Finding the share of O replaced by S that gives Li2SnO3 (Cmc2_1) a chosen formation energy

The question is which share of O replaced by S brings the formation energy of Li2SnO3 (Cmc2_1) to -1.711 eV/atom, within 0.040 eV/atom. Calculations with PBEsol in SIESTA answer it. Runs are possible only at 0, 16.7, 66.7, 83.3 and 100 %.

First setting: 100 %. Result: -1.003 eV/atom.
The first setting lay at the edge of the range. The resulting value was too high. The search could only continue in one direction. It continued with 66.7 %. The value there is -1.280 eV/atom.
A straight line through the last two runs reaches the target near 15 %. The nearest available setting is 16.7 %. It gives -1.716 eV/atom.
This matches the target within the tolerance. The search ends here.